Which of the films that contain nickel has the maximum atomic spin moment I was after

Here the goal is a maximum atomic spin moment of 2.94 μB, to within 0.09 μB, among 12 films that contain nickel. I did the calculations one by one with vdW-DF-cx in SIESTA. All geometries had been relaxed with PBEsol before I ran these calculations. I collected the density of states near the Fermi level of the candidates from earlier calculations in this table:

```json
[
  {"candidate": "Ni2Pt(001)", "crystal structure": "P2/m", "film": "6.3 Å", "DOS within 0.2 eV of the Fermi level (states/eV per atom)": 1.73},
  {"candidate": "Fe3Ni5Ru2(110)", "crystal structure": "–", "film": "9 Å, Ru at the surface", "DOS within 0.2 eV of the Fermi level (states/eV per atom)": 1.49},
  {"candidate": "CoNiRu(11-20)", "crystal structure": "P3m1", "film": "3.8 Å", "DOS within 0.2 eV of the Fermi level (states/eV per atom)": 1.65},
  {"candidate": "Ni5Pd(001)", "crystal structure": "P2/m", "film": "18.3 Å", "DOS within 0.2 eV of the Fermi level (states/eV per atom)": 1.72},
  {"candidate": "Fe3Co2Ni5(110)", "crystal structure": "–", "film": "9 Å, Co at the surface", "DOS within 0.2 eV of the Fermi level (states/eV per atom)": 1.03},
  {"candidate": "NiPt(11-20)", "crystal structure": "WC type", "film": "5.4 Å", "DOS within 0.2 eV of the Fermi level (states/eV per atom)": 1.90},
  {"candidate": "FeNiB(010)", "crystal structure": "Ima2", "film": "7.5 Å", "DOS within 0.2 eV of the Fermi level (states/eV per atom)": 0.80},
  {"candidate": "Fe3Ni5Cu2(110)", "crystal structure": "–", "film": "9 Å, Cu at the surface", "DOS within 0.2 eV of the Fermi level (states/eV per atom)": 0.76},
  {"candidate": "FeNi(100)", "crystal structure": "P4/nmm", "film": "7.3 Å", "DOS within 0.2 eV of the Fermi level (states/eV per atom)": 1.13},
  {"candidate": "NiPd3(001)", "crystal structure": "C2/c", "film": "8.8 Å", "DOS within 0.2 eV of the Fermi level (states/eV per atom)": 1.72},
  {"candidate": "Fe5CoNi2(010)", "crystal structure": "Cmm2", "film": "5.8 Å", "DOS within 0.2 eV of the Fermi level (states/eV per atom)": 1.01},
  {"candidate": "NiCu(001)", "crystal structure": "C2/m", "film": "8.5 Å", "DOS within 0.2 eV of the Fermi level (states/eV per atom)": 1.24}
]
```

In earlier results for films that contain nickel, the ones with a higher density of states near the Fermi level mostly had a smaller maximum atomic spin moment, which is what I used here.

The first run, on CoNiRu(11-20), gives 1.69 μB. That is too low. The next candidate has a lower density of states near the Fermi level. It is FeNi(100), at 1.13 states/eV per atom, and it gives 2.94 μB. That matches 2.94 μB, so this is the crystal I was after, found in two runs.